Find which of 9 crystals of space group P3m1 has a maximum zone-centre phonon frequency without LO shift within 6.00 cm⁻¹ of 325.12 cm⁻¹. Each candidate is calculated in turn, using r2SCAN+D3(BJ) in VASP.

The following table lists the bulk modulus for each candidate, taken from earlier calculations.

```json
[
  {"candidate": "Be2AsI", "bulk modulus (GPa)": 36},
  {"candidate": "AlGaIn2Sb4", "bulk modulus (GPa)": 50},
  {"candidate": "Mg2AsCl", "bulk modulus (GPa)": 50},
  {"candidate": "GaInSb2", "bulk modulus (GPa)": 49},
  {"candidate": "AlGaInSb3", "bulk modulus (GPa)": 51},
  {"candidate": "Al4TeSeS2", "bulk modulus (GPa)": 31},
  {"candidate": "Al4TeSe2S", "bulk modulus (GPa)": 30},
  {"candidate": "GeSeS", "bulk modulus (GPa)": 40},
  {"candidate": "AlGaInAs3", "bulk modulus (GPa)": 70}
]
```

Earlier results suggest that, for crystals of space group P3m1, a higher bulk modulus usually comes with a lower maximum zone-centre phonon frequency without LO shift, so we choose accordingly.

We begin with Mg2AsCl, which gives 353.47 cm⁻¹. Since the value exceeds the target, we choose a higher bulk modulus: AlGaInSb3 (51 GPa), which gives 322.06 cm⁻¹. The result agrees with the target of 325.12 cm⁻¹ within the tolerance, so this is the crystal sought.